This section determines the pressure at which the band gap of ZnS (P6_3mc) reaches 2.86 eV, within 0.01 eV. The question is answered by calculations with r2SCAN+D4 in the unnamed code. Results can be obtained at 0, 1.5, 3 and 4.5 GPa, and at no other settings.

An initial calculation at 0 GPa yields 2.78 eV. At the limit of the range the value obtained was lower than required. The search therefore moves inward to 3 GPa, for which the calculation gives 2.94 eV. According to a linear estimate from the last two runs, the target lies at about 1.5 GPa. The calculation is carried out at 1.5 GPa, the nearest available setting, and produces 2.86 eV. The value falls within the accepted tolerance, which brings the search to an end after three runs.